Among 10 crystals that contain silicon, we seek a crystal whose effective hole mass equals 0.612 mₑ to within 0.020 mₑ. Candidates are calculated one after the other with LDA, using CP2K.

Values of the minimum direct gap are available for every candidate from prior calculations. They are given in the table.

| candidate | structure | minimum direct gap (eV) |
|---|---|---|
| Si5Sn3 | P-43m | 0.61 |
| Si9Sn | I-4 | 1.17 |
| Si3PbC4 | P3m1 | 2.44 |
| Si4SnC5 | I-4 | 2.12 |
| SiSnC3 | R3m | 0.76 |
| SiGe | wurtzite | 0.59 |
| Si5PbC6 | P3m1 | 2.26 |
| ZnSiN2 | P3m1 | 1.23 |
| TiSi2C3 | P3m1 | 1.19 |
| SiGe11 | P3m1 | 0.36 |

For crystals that contain silicon, previous calculations indicate that the effective hole mass is mostly larger where the minimum direct gap is larger. The candidates are selected on this basis. Starting with Si5Sn3, one obtains 0.178 mₑ. Being below the target, the result points to a crystal with a larger minimum direct gap. For Si4SnC5, with 2.12 eV, the calculation gives 0.503 mₑ. This is too low, so a crystal with a larger minimum direct gap is taken next: Si3PbC4, with a minimum direct gap of 2.44 eV. It gives 0.597 mₑ. Since this crystal matches the target of 0.612 mₑ, the search concludes with it.